## Finding the share of N replaced by C that gives TiN (rock salt) a set Drude plasma energy

The Drude plasma energy of TiN (rock salt) depends on the share of N replaced by C. We look for the setting that gives 6.505 eV, within 0.200 eV. Each run uses PBEsol in VASP. Our data set gives results at 0, 33.3, 66.7 and 100 % only.

The first run, at 100 %, gives 3.603 eV. With the first run placed at the extreme end of the range and its result too low, the search could only move in one direction. 33.3 % was therefore tried next, giving 6.378 eV. We are within the tolerance now, and the search stops after two runs.